Which of the point defects in crystals that contain selenium has the wanted change in volume per atom

Search over 12 point defects in crystals that contain selenium. Target change in volume per atom: -1.086 % within 0.200 %. Each candidate is a separate optB88-vdW calculation in CP2K. For each candidate, the distance to the site's neighbours is already known from earlier calculations. The values are:

| candidate | crystal structure | defect | mean distance to neighbours (Å) |
|---|---|---|---|
| TaWSeS3 | P3m1 | 16.7% Sb | 3.028 |
| WSeS | P3m1 | 8.33% As | 2.562 |
| NbSn2Se3S3 | P3m1 | As-doped, cell of 36 atoms | 2.611 |
| Sb2TeSe2 | R3m | S-doped, cell of 35 atoms | 3.015 |
| InCuSe2 | I-42d | 12.5% Si | 2.464 |
| PdTeSe | P3m1 | I-doped, cell of 27 atoms | 2.792 |
| Se5S | P1 | 10% Sb | 2.715 |
| Pb2SeS | R-3m | Sb-doped, cell of 28 atoms | 3.146 |
| HfTiSe4 | P-3m1 | 6.25% Cl | 2.659 |
| GeSb2Te2Se2 | R3m | Cl-doped, cell of 28 atoms | 3.120 |
| Hf2SeS3 | P3m1 | In-doped, cell of 24 atoms | 2.643 |
| NbWSe3S | P3m1 | 16.7% Bi | 3.043 |

Among point defects in crystals that contain selenium, a larger distance to the site's neighbours mostly goes with a larger change in volume per atom. This is known from earlier results. The search uses it to pick candidates. Cl-doped GeSb2Te2Se2 is calculated first. It gives 0.851 %. Too high. So the next pick has a smaller distance to the site's neighbours. Se5S with 10% Sb, with 2.715 Å, gives 1.132 %. The result for Se5S with 10% Sb moved away from the target, against the rule of thumb. The distance to the site's neighbours is not all that counts. The search goes on. To bring the value down, a candidate with a smaller distance to the site's neighbours was needed. The choice was InCuSe2 with 12.5% Si, at 2.464 Å, and its result was -1.204 %. This is the crystal the search was for. The search ends.